Using VASP 6.6.1 with PBEsol, we look for the pressure at which the lattice parameter c of Ga4CdNiBi4 (C222) comes to 6.3158 Å, to within 0.0070 Å. Runs are possible only at 0, 1.5, 3 and 4.5 GPa.

Starting at 4.5 GPa yields 6.1708 Å. It is known that pressure usually shortens the lattice parameters. With the current value too low, that points to 1.5 GPa, and the run there gives 6.2585 Å. By a linear estimate, the target lies at about −0.5 GPa. Running at the nearest setting, 0 GPa, yields 6.3163 Å. This falls within the tolerance, so the search for 6.3158 Å ends with three runs.